The aim is to find which of 12 crystals that contain yttrium has a density of 6.01 g/cm³, within 0.10 g/cm³. The density is calculated for one candidate at a time, with PBEsol in Quantum ESPRESSO 7.5. The mean atomic mass of each candidate is already known and listed below.

```
candidate  structure  mean atomic mass (u)
NaYO2           R-3m                  36.0
YScGaN3         P3m1                  40.9
Y4MgP4O        P-43m                  52.0
YIr2Si2       I4/mmm                 105.9
KYO2            R-3m                  40.0
Y2In3Cd3       P-6m2                 107.4
YZn2        P6_3/mmc                  73.2
YGa2InN4         I-4                  49.9
Y2Sc2InN5       I4mm                  45.3
Y4AsPS3        P-6m2                  62.0
YVAl6           Cmcm                  37.7
Y3ScB8        P6/mmm                  33.2
```

Earlier results for crystals that contain yttrium show that those with a higher mean atomic mass mostly have a higher density. This guides the choice of candidates. The first candidate is YIr2Si2. Its density comes out as 10.89 g/cm³. Since the result lies above the target, a crystal with a lower mean atomic mass is taken next: YScGaN3, at 40.9 u, which gives 5.87 g/cm³. A straight line through the last two points indicates a mean atomic mass of about 42.7 u, and Y2Sc2InN5, whose mean atomic mass of 45.3 u is the nearest among the rest, returns 5.88 g/cm³. Being below the target, this calls for a candidate with a higher mean atomic mass. YGa2InN4, at 49.9 u, gives 6.01 g/cm³. This value is within the tolerance. The search thus ends after four runs with this crystal.